### Reaching a wanted mean nearest-neighbour distance in VClO (Pmmn) by adjusting the biaxial strain in the (001) plane

For VClO (Pmmn), we look for the biaxial strain in the (001) plane that brings the mean nearest-neighbour distance to 2.0762 Å, allowing a deviation of 0.0010 Å, and we do so by running r2SCAN+D3(BJ) calculations in VASP 6.6.1. The only settings at which we can run the calculation are -2.4, -1.6, -0.8 and 0 %.

Our first run is made at -0.8 % and returns 2.0896 Å. To correct a value that is too high, we use the fact that stretching a crystal usually moves its atoms apart. It points to -2.4 % as the next setting, for which we find 2.0763 Å. With 2.0763 Å at -2.4 %, the target of 2.0762 Å is reached, and the search ends after two runs.